Finding the biaxial strain in the (100) plane at which LaMnSi2 (Cmcm) reaches a given maximum atomic spin moment

The question is at which biaxial strain in the (100) plane the maximum atomic spin moment of LaMnSi2 (Cmcm) reaches 1.749 μB, within 0.005 μB. I answered it with PBEsol calculations in VASP. Runs are possible only at -3, -2, -1 and 0 %.

At -2 %, the first run gives 1.783 μB. The value is too high. With only one run the direction is unknown, so I tried -1 %, which gives 1.819 μB. The last two runs give a linear estimate of about -2.9 %. The next run is at -3 %, the nearest setting, and gives 1.751 μB. The result is within the tolerance. The search is finished after three runs.